Tuning the density of WSi2 (P6_222) by biaxial strain in the (0001) plane

For WSi2 (P6_222), I need the biaxial strain in the (0001) plane that brings the density to 10.08 g/cm³, within 0.02 g/cm³. The runs use PBE in CP2K. I can only run the calculation at -3.6, -2.4, -1.2 and 0 %.

I begin with 0 % and get 9.77 g/cm³.

I need to correct a value that is too low. Given that stretching a crystal usually lowers its density, the setting to try is −2.4 %. It yields 10.08 g/cm³. This is close enough to 10.08 g/cm³. The search ends after two runs.